# Adjusting the share of Zn replaced by Mg to set the volume per atom of Zn3CdSe4 (P-43m)

For Zn3CdSe4 (P-43m), the aim was to find the share of Zn replaced by Mg at which the volume per atom came to 27.526 Å³, to within 0.100 Å³. This was done by calculations with PBE, using VASP. Calculations could be performed at 0, 33.3, 66.7 and 100 %, and at these settings alone.

A first run was made at 0 %. It gave 25.067 Å³. The opening run sat at the limit of the available settings and fell short of the target. With every remaining setting lying on one side, 33.3 % followed and gave 25.887 Å³. A linear estimate from the last two runs placed the target near 100 %. The run was made at the nearest available setting, 100 %, and gave 27.583 Å³. It fell within the tolerance, so the search stopped at this point.